### A crystal with a given density among crystals of space group P6_3/mmc

Among 11 crystals of space group P6_3/mmc, one with a density of 4.5 g/cm³ (tolerance 0.4 g/cm³) is sought. Each candidate is calculated in turn with PBE in SIESTA. Each candidate's mean atomic mass is known beforehand and given below.

| candidate | mean atomic mass (u) |
|---|---|
| InAuO2 | 85.95 |
| Li3N | 8.71 |
| CsMgCl3 | 52.71 |
| Li3Sb | 35.65 |
| InAu2 | 169.59 |
| LaIr3SiGe | 136.05 |
| CsCuBr3 | 87.23 |
| CaTe | 83.84 |
| V4InC3 | 44.33 |
| CuScO2 | 35.12 |
| Ti2SnC | 56.61 |

For crystals of space group P6_3/mmc, earlier results link a higher mean atomic mass mostly to a higher density. The next candidate is picked accordingly.

Start with InAuO2: 9.2 g/cm³.

To come down, the search turns to a lower mean atomic mass: CuScO2 (mean atomic mass 35.12 u) yields 4.5 g/cm³.

So this crystal is the one sought.